At which strain along [100] under uniaxial stress does the volume per atom of NbWO4 (I-4m2) come to 11.04 Å³, within 0.01 Å³? We answer this with LDA calculations in VASP. The available settings are limited to 0, +0.75, +1.5 and +2.25 %.

The first run, at 0 %, gives 10.91 Å³. It is known that stretching a crystal usually gives it more volume. With the value too low, the next setting is +1.5 %, and it gives 11.04 Å³. This is within tolerance of the target, so the search ends.